Which pressure brings the lattice parameter c of GeSnO4 (P321) to 9.846 Å? We accept anything within 0.001 Å. To find out, we run r2SCAN in VASP. The catch is that runs exist for 0, 0.5, 1 and 2 GPa and for nothing in between.

We start at 0 GPa. The result is 9.858 Å. The value came out too high. What we know is that pressure usually shortens the lattice parameters. So 0.5 GPa is the sensible next step. It gives 9.856 Å. Still short of the target, though moving the right way. At 1 GPa we get 9.854 Å. We moved toward the target but stopped short. The next run is at 2 GPa, further on. That gives 9.846 Å. This is close enough to 9.846 Å. We are done, after four runs.